The share of I replaced by H required for a chosen maximum zone-centre vibration frequency in NaI (rock salt)

In this exercise, the share of I replaced by H is varied until the maximum zone-centre vibration frequency of NaI (rock salt) equals 95 cm⁻¹ within 40 cm⁻¹. The values are calculated with PBE using Quantum ESPRESSO. Runs may be carried out at 0, 25, 75 and 100 %, and at no other settings.

Starting at 100 %, we obtain 840 cm⁻¹. The first run was made at the extreme setting, and the value obtained is too high. Only settings on one side remain, so 75 % is taken next. It gives 510 cm⁻¹. A linear estimate from the last two results places the target near 44 %. We therefore run at 25 %, the nearest setting available, and obtain 251 cm⁻¹. The change was in the right sense but too small. The next run is therefore made further on, at 0 %, and gives 113 cm⁻¹. The result therefore meets the target within the tolerance. In total, four runs were needed.

The runs described above are collected in the following table, in the order in which they were carried out.

| share replaced (%) | max. vibration at Γ (cm⁻¹) |
|---|---|
| 100 | 840 |
| 75 | 510 |
| 25 | 251 |
| 0 | 113 |